## A worked search: electron affinity across films that contain phosphorus

Which crystal should we pick? The candidates are 16 films that contain phosphorus. The goal is an electron affinity of 3.46 eV, within 0.07 eV. We compute the electron affinity of each candidate separately, with PBE+D3 in SIESTA. A note on structures. These were relaxed with PBEsol before the calculations here. We already know the band gap of every candidate from earlier calculations. Here they are.

| candidate | crystal structure | film | band gap (eV) |
|---|---|---|---|
| GaIn3P4(11-20) | R3m | 4.1 Å | 1.86 |
| SbPO4(010) | P2_1/m | 18.2 Å | 3.56 |
| Ga5InP6(010) | Cm | 17.5 Å | 1.03 |
| Al3AsP2(11-20) | P3m1 | 5.9 Å | 0.28 |
| Al3Ga2As3P2(100) | Imm2 | 5.9 Å | 0.20 |
| GaInP2(11-20) | P3m1 | 8.0 Å | 1.73 |
| Al2Ga2InP5(100) | Imm2 | 7.8 Å | 1.11 |
| GaIn2As2P(010) | Imm2 | 6.2 Å | 0.16 |
| AlGa2AsP2(11-20) | P3m1 | 5.9 Å | 0.34 |
| Al4GaSb3P2(11-20) | R3m | 4.2 Å | 1.61 |
| GaP(10-10) | wurtzite | 10.0 Å | 1.44 |
| AlGa2P3(100) | I-4m2 | 7.7 Å | 1.26 |
| Ga2InSb2P(010) | Imm2 | 8.6 Å | 0.20 |
| LuPO4(110) | I4_1/amd | 4.8 Å | 4.36 |
| In5Sb2P3(100) | I-4m2 | 8.7 Å | 0.77 |
| Ga5AsP4(11-20) | R3m | 5.8 Å | 0.35 |

Here a rule from films that contain phosphorus helps. As the band gap goes up, the electron affinity mostly goes down in these crystals. We choose accordingly. The first candidate is Ga2InSb2P(010). Its electron affinity comes out at 4.10 eV. Since the value exceeds the target, the next candidate should have a larger band gap. This is AlGa2P3(100), at 1.26 eV, which yields 4.14 eV. AlGa2P3(100) did not behave as the rule of thumb predicts. Its result lies further from the target. So more than the band gap is at play. On to the next step. Since the value exceeds the target, the next candidate should have a larger band gap. This is GaIn3P4(11-20), at 1.86 eV, which yields 3.43 eV. We have found the crystal we were looking for. The search is over.